The question is which of 12 crystals that contain tantalum has a volume per atom of 14.389 Å³, within 0.300 Å³. I calculated the volume per atom with MACE-MPA-0 in MACE 0.3.16, one candidate at a time.

These are the candidates, along with their mean atomic mass, which is already known:

```
candidate    structure  mean atomic mass (u)
Ta2NbC3          P-3m1                    82
Ta4VC5            C2/m                    83
Ta3Nb3Al4         Amm2                    93
LuTaO4            P2/c                    70
TaWSi2Ge2         P4mm                    94
ScTaGa2           Pmmm                    91
Ta2NbCo2Cu      I4/mmm                   106
Ba3Zr2TaO9      P4/mmm                    61
TiTaN2            Pmm2                    64
Ta2VWSi6Ge2       I4mm                    76
NaTaO3             R3c                    50
TaNbV2C4        P4/mmm                    53
```

Earlier results for crystals that contain tantalum show that a higher mean atomic mass mostly goes with a larger volume per atom, so that's a useful guide for picking the next candidate.

LuTaO4 comes first, at 12.627 Å³.

That's below the target. Next is Ta2NbC3, whose mean atomic mass is higher at 82 u, and it gives 11.273 Å³.

Ta2NbC3 went in the opposite direction to what the mean atomic mass suggested, so the mean atomic mass is only a rough guide. Since the result is below the target, I picked a crystal with a higher mean atomic mass, Ta2NbCo2Cu with 106 u, and got 14.464 Å³.

It's within the tolerance, so this is the one. Total: three runs.